Finding the strain along [010] under uniaxial stress that gives Ba2CuO3 (Immm) a chosen density

For Ba2CuO3 (Immm), we need the strain along [010] under uniaxial stress at which its density comes to 6.437 g/cm³ within 0.007 g/cm³. We find it with PET-OMAD-S runs in UPET 0.3.1. The available settings are -2.4, -1.2, 0, +1.2 and +2.4 %, and runs are limited to these.

We start at 0 % and obtain 6.402 g/cm³. So far the result is too low. Given that stretching a crystal usually lowers its density, -2.4 % is the natural next step, and it gives 6.470 g/cm³. Drawing a straight line through the last two points puts the target near -1.2 %. We run the closest available setting, -1.2 %, and get 6.439 g/cm³. This lies within the tolerance of the target, so the search ends after three runs.